Aim: to find the biaxial strain in the (001) plane at which the mean nearest-neighbour distance of Mg2Cu5 (I4/mmm) reaches 2.5811 Å, within 0.0003 Å. Method: PET-MAD-S 1.6 calculations in UPET. The protocol allows calculations at -1.5, 0, +1.5 and +3 % and at no intermediate or further settings.

An initial run at +1.5 % returns 2.5803 Å. The current result is too low. It is known that stretching a crystal usually moves its atoms apart, so the search moves to +3 %, where the value is 2.5810 Å. The result agrees with the target of 2.5811 Å to within the tolerance, so the search is complete after two runs.